Among 10 crystals of space group Cmmm, the one with a Fermi velocity of 3.9 ×10⁵ m/s, within 0.3 ×10⁵ m/s, is sought. The Fermi velocity is calculated for one candidate at a time with LDA in GPAW. All calculations were performed on structures previously relaxed with r2SCAN.

The table below summarizes the mean atomic mass of each candidate, which does not need to be calculated.

```
candidate  mean atomic mass (u)
NbW                         138
ZnAu3                       164
AgAu3                       175
Ba3Cu                       119
AgIr                        150
NbRe                        140
VW3                         151
CuIr                        128
TaNb                        137
CuAu3                       164
```

Among crystals of space group Cmmm, earlier results indicate that the Fermi velocity is mostly higher where the mean atomic mass is higher. This trend was used in selecting candidates.

For NbRe, the first candidate, the Fermi velocity is calculated to be 7.0 ×10⁵ m/s.

Since the value is too high, the search moves to a lower mean atomic mass. For CuIr, with 128 u, 3.8 ×10⁵ m/s is obtained.

This crystal is thus the one sought, and no further candidates were calculated. In total, two runs were made.